# Target lattice parameter c of PtSi (Pnma): scan in share of Si replaced by Al

This section finds the share of Si replaced by Al giving PtSi (Pnma) a lattice parameter c of 6.0121 Å, within 0.0050 Å, using PET-OMAD-S calculations in UPET 0.3.1. No runs are provided outside the set 0, 6.25, 12.5 and 25 %.

The search starts at 6.25 %, which gives 5.9346 Å. Below target, direction unknown. Next run at 12.5 %: 5.9666 Å.

Fitting a straight line to the last two results puts the target near 21.4 %. The run at 25 %, the closest available setting, gives 6.0116 Å. This is within the tolerance, and the search ends.